The aim was a density of 6.40 g/cm³ for ScRuP (P-62m), to within 0.02 g/cm³, by adjusting the biaxial strain in the (0001) plane. The calculations used PBE in VASP. No settings other than -2, -1, 0, +1 and +2 % can be used for the runs.

At 0 %, the calculation gives 6.51 g/cm³. At this point the result is too high. It is known that stretching a crystal usually lowers its density, so the search moves to +2 %. This gives 6.35 g/cm³. A straight line through the last two runs reaches the target at about +1.4 %. The nearest available setting is +1 %, which gave 6.43 g/cm³. The target of 6.40 g/cm³ falls between the results obtained at the neighbouring settings +1 % and +2 %. Neither is within the tolerance, so no setting is found. The closest result is the one for +1 %, namely 6.43 g/cm³. A linear estimate between the two points gives about +1.4 %.

For completeness, the runs are listed here in the order in which they were done.

| strain (%) | density (g/cm³) |
|---|---|
| 0 | 6.51 |
| 2 | 6.35 |
| 1 | 6.43 |